Task: find the pressure at which Al3Cu2Pt (Fmm2) has a lattice parameter c of 8.414 Å (tolerance 0.008 Å). Calculations are run with EAM in LAMMPS. Runs are possible only at the following settings: 0, 1.5, 3 and 4.5 GPa.

The first run is made at 0 GPa. Result: 8.571 Å. Result so far: too high. It is known that pressure usually shortens the lattice parameters. Accordingly, 3 GPa was run next and gave 8.454 Å. By a straight line through the two latest results, the target lies at about 4.0 GPa. The run at 4.5 GPa, nearest to it, gives 8.418 Å. This meets the target: 4.5 GPa, with 8.418 Å, after three runs.